This section describes a search: at which biaxial strain in the (001) plane does the band gap of ScNbSi2O8 (I-4m2) come to 2.73 eV, within 0.01 eV? The calculations were done with RPBE, using SIESTA. All structures used here were first relaxed with PBE. Keep in mind that calculations can be run only at 0, +1.2, +2.4 and +3.6 %, so the answer has to be one of these settings.

The search begins at 0 %, with a result of 2.79 eV.

Because the first run already sat at the end of the range and came out too high, every remaining setting lies on one side of it. We therefore continued with +2.4 % and obtained 2.65 eV.

The last two points, joined by a straight line, suggest about +1.0 %. We take the nearest available setting, +1.2 %, which gives 2.73 eV.

Since this is within the tolerance, we stop here.

The table below lists all of the runs described above, in the order in which they were made.

| strain (%) | band gap (eV) |
|---|---|
| 0 | 2.79 |
| 2.4 | 2.65 |
| 1.2 | 2.73 |